**Tuning the maximum zone-centre vibration frequency of Al2SbAs (R3m) by share of As replaced by P**

Aim of this experiment: find the share of As replaced by P that brings the maximum zone-centre vibration frequency of Al2SbAs (R3m) to 398 cm⁻¹ (tolerance 3 cm⁻¹). Method: PBEsol, as implemented in VASP 6.6.1. For this question, only the settings 0, 33.3, 66.7 and 100 % are open to us in the runs.

Run 1 is made at 66.7 %. Result: 406 cm⁻¹. The value is above the target. A single run does not show the direction, so we try 100 % next and obtain 414 cm⁻¹. The last two runs, joined by a straight line, point to roughly 33 %. At 33.3 %, the nearest setting available, the result is 397 cm⁻¹. This lies within the tolerance around the target of 398 cm⁻¹, so the search ends after three runs.